The goal is the pressure that brings the lattice parameter a of Mg2Pb (antifluorite) to 6.710 Å, with a tolerance of 0.010 Å. The runs use PBE+SOC in SIESTA 5.4.2. For this question, the workflow performs runs at 0, 1.5, 3 and 4.5 GPa and at no intermediate setting.

We start at 0 GPa and obtain 6.939 Å. The value so far is too high. Since pressure usually shortens the lattice parameters, the search moves to 3 GPa, which gives 6.774 Å. A straight line through the last two runs reaches the target at about 4.2 GPa. The nearest available setting is 4.5 GPa, which gives 6.716 Å. This lies within the tolerance of the target, so the search ends here.

All runs described above appear in the table below, in the order in which they ran.

```
pressure (GPa),a (Å)
0,6.939
3,6.774
4.5,6.716
```